This part looks for the biaxial strain in the (001) plane that gives Hf2Ti2CN3 (Cm) a volume per atom of 10.756 Å³, within 0.020 Å³. All runs use PBE in VASP. The settings we can compute are limited to -0.8, 0, +0.8 and +1.6 %.

The first run, at +1.6 %, gives 11.132 Å³. With the value too high at this point, the physics helps: stretching a crystal usually gives it more volume. Following that, the next setting is 0 %, which gave 10.879 Å³.

The linear estimate from the last two runs is about −0.78 %. The nearest setting we can use is −0.8 %, and it gives 10.756 Å³. We have our answer: −0.8 %, with a result of 10.756 Å³. That took three runs.